Which strain along [0001] under uniaxial stress gives MgB2 (P6/mmm) a c-axis product of resistivity and mean free path of 10.901 ×10⁻¹⁶ Ω m², within 0.080 ×10⁻¹⁶ Ω m²? Calculations with PBEsol in the unnamed plane-wave code will tell us. The runs available to us cover -1.6, -0.8, 0, +0.8 and +1.6 %, and nothing in between.

Starting with -0.8 %, the result is 10.023 ×10⁻¹⁶ Ω m². The result is too low. To find out which way to go, we need a second point, taken at 0 %, and it comes out at 10.405 ×10⁻¹⁶ Ω m². A linear estimate from the last two runs points to about +1.04 %. Taking the nearest available setting, +0.8 %, we get 10.848 ×10⁻¹⁶ Ω m². Here the result is inside the tolerance, and the search is done after three runs.